This section identifies which of 12 crystals that contain indium has a minimum optical phonon frequency of 59.46 cm⁻¹, within 3.00 cm⁻¹. The minimum optical phonon frequency is calculated for one candidate at a time with PET-MAD-S 1.6 in UPET 0.3.1.

Values of bulk modulus for the candidates, obtained in earlier calculations, are collected in the table below.

```
candidate    structure  bulk modulus (GPa)
Ga4InSb3As2        R3m                  52
GaIn4As5           R3m                  56
In3TlAs3P         Amm2                  56
Al2Ga3InN6          Cm                 187
AlInHgTe2S2         C2                  32
GaIn6As5P2         R3m                  59
InAu2Sb          P-6m2                  84
VInPb2O6          Amm2                  76
Ga5In3P8          P3m1                  73
In5Sb3AsP          R3m                  48
GaIn2SbAs2       I-4m2                  53
YAl2InN4          P2/m                 207
```

For crystals that contain indium, previous results show a higher minimum optical phonon frequency in most cases where the bulk modulus is higher. This relation directs the search.

The initial calculation, for Ga5In3P8, yields 31.52 cm⁻¹. Since the result is too low, InAu2Sb is chosen next for its higher bulk modulus (84 GPa). Its calculation yields 57.85 cm⁻¹. With its result inside the tolerance, this crystal is the one sought, and no further candidates are examined.